### Selecting a crystal with a target degree of spin polarisation near the Fermi level from crystals that contain oxygen

From 9 crystals that contain oxygen, a crystal with a degree of spin polarisation near the Fermi level of 64 %, within 3 %, was sought. Each candidate was calculated individually with PBEsol in Quantum ESPRESSO. All crystal structures had been relaxed with LDA before these calculations.

The mean atomic mass was already known for every candidate and is listed below.

```
candidate,structure,mean atomic mass (u)
Mn2NiAuO4,Pmmm,54
FeCoC2O6,R-3,23
TiMnPb2O6,P4/mmm,61
La2TiMnO6,Fm-3m,48
CoNiC2O6,R-3,24
La2TiVO6,Fm-3m,47
TiIn2CoO6,P-6m2,43
Mg2CuO3,P-3m1,27
ZnCoO2,P3m1,39
```

Earlier results for crystals that contain oxygen showed that those with a higher mean atomic mass mostly had a lower degree of spin polarisation near the Fermi level. This guided the choice of candidates.

For FeCoC2O6, the first crystal calculated, the result was 100 %.

The value was above the target. A crystal with a higher mean atomic mass, ZnCoO2 at 39 u, was calculated next and yielded 74 %.

The result was too high, so a crystal with a higher mean atomic mass was chosen next: La2TiVO6, with a mean atomic mass of 47 u. It gave 24 %.

A linear estimate from the two most recent results put the target near a mean atomic mass of 41 u. The closest remaining candidate was TiIn2CoO6, with 43 u, which yielded 58 %.

No further candidate was calculated. Taken together, the results and the search rule indicated mean atomic mass between 39 u and 43 u for the wanted crystal, yet no untried candidate had a value there. Of all the results, that of TiIn2CoO6 came closest, with 58 %.